## Solving for the strain along [010] under uniaxial stress at which Si3SnO8 (C2/m) reaches a target minimum direct gap

Task: find the strain along [010] under uniaxial stress that brings the minimum direct gap of Si3SnO8 (C2/m) to 2.82 eV. The result may deviate by 0.02 eV. We compute with LDA in VASP 6.6.1. A separate relaxation with PBE gave the crystal structures. The search is limited to the settings -2, -1, 0, +1 and +2 %.

At 0 %, the first run yields 3.04 eV.

Too high. A single run cannot show the direction. The next run is at -2 %. It yields 3.27 eV.

From the last two runs, a straight line gives about +1.9 %. We take +2 %, the nearest setting. It returns 2.83 eV.

This matches the target of 2.82 eV within the tolerance. The search ends after three runs.

The table lists every run described above, in the order in which it was made.

```json
[
  {"strain (%)": 0, "minimum direct gap (eV)": 3.04},
  {"strain (%)": -2, "minimum direct gap (eV)": 3.27},
  {"strain (%)": 2, "minimum direct gap (eV)": 2.83}
]
```